A screen of crystals of space group I4/mmm that contain platinum for a chosen volume per atom

Which of 11 crystals of space group I4/mmm that contain platinum has a volume per atom of 13.8 Å³, within 0.2 Å³? We calculate the volume per atom with EAM in LAMMPS 22 Jul 2025, one candidate at a time.

The table below gives the mean atomic mass of all candidates. These values are known beforehand.

| candidate | mean atomic mass (u) |
|---|---|
| Au2Pt | 196.3 |
| Ta8Pt | 182.5 |
| FePdPt2 | 138.1 |
| Cu8Pt | 78.2 |
| Al2Pt | 83.0 |
| PdPt2 | 165.5 |
| Co3Ni2Pt2 | 97.8 |
| Ag5AuPt6 | 158.9 |
| AuPt2 | 195.7 |
| Pd3Pt5 | 161.8 |
| Al4CoNi2Pt | 59.9 |

We use a trend from earlier results. In crystals of space group I4/mmm that contain platinum, the volume per atom is mostly larger when the mean atomic mass is higher. We start with Cu8Pt. The result is 11.7 Å³. This is too low. So the next crystal should have a higher mean atomic mass. We take FePdPt2, with mean atomic mass 138.1 u. It gives 13.9 Å³. So this is the crystal we were looking for.